### Screening crystals of space group I4/mmm for a target volume per atom

In this exercise we look among 14 crystals of space group I4/mmm for one with a volume per atom of 14.0 Å³, within 0.2 Å³. The volume per atom is calculated for one candidate at a time with EAM in LAMMPS 22 Jul 2025.

The following table shows the known mean atomic mass of all candidates.

| candidate | mean atomic mass (u) |
|---|---|
| Cu8Pt | 78 |
| Fe2PdPt5 | 149 |
| TaW2Mo2 | 148 |
| AuPd3 | 129 |
| Ag3Au | 130 |
| W4Mo | 166 |
| AgPd3 | 107 |
| FeCo2 | 58 |
| Ag5AuPt6 | 159 |
| TaCo2W2 | 133 |
| AgPt3 | 173 |
| TaW6 | 183 |
| CuPd3 | 96 |
| Al3Cu4 | 48 |

Among crystals of space group I4/mmm, earlier results show that the volume per atom is mostly larger when the mean atomic mass is higher, which gives us a sensible order in which to test the candidates.

The calculation for FeCo2, our first candidate, yields 11.3 Å³.

Too low. A crystal with a higher mean atomic mass should bring us closer, so we try AuPd3 with 129 u, which gives 15.3 Å³.

A straight line through the last two results puts the target at a mean atomic mass of about 106 u. Nearest remaining: AgPd3 (107 u), which gives 15.2 Å³.

Too high. A crystal with a lower mean atomic mass should bring us closer, so we try Cu8Pt with 78 u, which gives 11.7 Å³.

From the last two results, a linear estimate gives a mean atomic mass of roughly 97 u. Among the candidates left, CuPd3 is nearest with 96 u. The result is 14.1 Å³.

With this result the search is over, because this crystal is the one being sought.